The strain along [0001] under uniaxial stress at which Zn2TeSe (R3m) attains a given volume per atom

The strain along [0001] under uniaxial stress is sought at which Zn2TeSe (R3m) has a volume per atom of 25.72 Å³, within 0.02 Å³, using calculations with Stillinger-Weber in LAMMPS. No settings other than 0, +1, +2 and +3 % were accessible to the calculations.

Starting at 0 %, the result is 25.65 Å³.

Since stretching a crystal usually gives it more volume and the present value is too low, +2 % is the natural next setting. It yields 25.90 Å³.

A linear estimate from the last two runs puts the target near +0.6 %. The closest setting available is +1 %, which gives 25.77 Å³.

The search ends without a match. The settings 0 % and +1 % are neighbours whose results bracket the target of 25.72 Å³, though both miss the tolerance. The closest result is that of +1 %, at 25.77 Å³, and a linear estimate puts the target at about +0.6 %.